Runs with PBE0 in the unnamed plane-wave code are used to find the thickness of a film with (110) faces at which the band gap of Si2N2O (Cmc2_1) equals 5.580 eV within 0.020 eV. A relaxation with PBEsol preceded these calculations and fixed the structures. Calculations are available only at the following settings: 4.7, 9.4, 14.1 and 18.8 Å.

A first calculation at 14.1 Å yields 5.985 eV.
Since the result is too high and one run cannot tell the direction, a second run follows at 4.7 Å. It gives 5.568 eV.
That falls within the tolerance, which ends the search. It took two runs in total.